## Which pressure gives NaBr (rock salt) the band gap we want?

Calculations with PBE0@PBE, run in GPAW 26.7.0, are used here to find the pressure that brings the band gap of NaBr (rock salt) to 6.50 eV within 0.03 eV. Structural relaxation was done beforehand, with r2SCAN. Runs are possible at 0, 1.5, 3 and 6 GPa, and at no other settings.

To begin with, a calculation at 0 GPa yields 6.11 eV. With the first run at a limit of the range and its value too low, the remaining candidates all lie on one side. Trying 1.5 GPa next gives 6.31 eV.

Going by a straight line through the last two runs, the target should be near 2.9 GPa. The nearest setting, 3 GPa, produces 6.48 eV. This lands close enough to the target of 6.50 eV, and the search stops there.